How the number of layers sets the band gap of In2SeS (R3m)

Suppose we need the band gap of In2SeS (R3m) to be 1.1 eV, to within 0.1 eV. At which number of layers does that happen? Calculations with PBE+D3 in GPAW can tell us. Before these calculations, the crystal structures had been relaxed with PBE+D3(BJ). For this question, the allowed settings are 1, 2, 3 and 4 layers. A run at any other setting is not possible.

As a first run, we take 3 layers. This gives 0.9 eV. This value is below the target, and one point alone does not show the direction to move. A second run at 4 layers gives 0.7 eV. This step went in the wrong direction. Turning around, we run at 2 layers and get 1.2 eV. That is within the tolerance of the target, so the search is finished.